# Searching crystals of space group I-4m2 for a target minimum direct gap

Using GPAW 26.7.0 at the HSE06@PBE level, I search 10 crystals of space group I-4m2 for a minimum direct gap of 2.32 eV, with a tolerance of 0.10 eV, calculating one candidate at a time. For the crystal structures, I relied on a prior relaxation performed with r2SCAN.

Each candidate's mean atomic mass is known in advance, as listed in the following table.

```
candidate   mean atomic mass (u)
AlGa2N3                    34.74
AlIn2Sb3                  103.65
Zn2CdSeS2                  64.38
Zn3SeS2                    56.54
Al3As2P                    43.63
Al2InAs2P                  58.27
Al3SbAs2                   58.76
LaTaSiGeO8                 45.71
ZnCd2Se3                   87.85
AlGa2SbAs2                 73.01
```

For crystals of space group I-4m2, earlier results indicate that the minimum direct gap is mostly smaller where the mean atomic mass is higher. This guides my choice. I start with Zn3SeS2, whose minimum direct gap comes out as 2.85 eV. With the result above the target, I move to Zn2CdSeS2, whose mean atomic mass of 64.38 u is higher. The calculation gives 2.30 eV. I therefore take this crystal as the one I was looking for, since its result meets the target within the tolerance. In total I made two runs.